At which biaxial strain in the (0001) plane does the volume per atom of BaSr2Cl6 (P-6) reach 26.511 Å³, within 0.080 Å³? Calculations with r2SCAN in VASP answer the question. Calculations are available only at -4.5, -3, -1.5 and 0 %.

The calculation at 0 %, the first in the series, gives 26.702 Å³. So far the value is too high. It is known that stretching a crystal usually gives it more volume, and this points to -1.5 % as the next setting. The calculation there gives 26.291 Å³. Neither -1.5 % nor 0 % gives a result within the tolerance, even though they are neighbours and the target of 26.511 Å³ lies between their results. The closer one is 0 %, at 26.702 Å³. A straight-line estimate puts the target at about -0.7 %.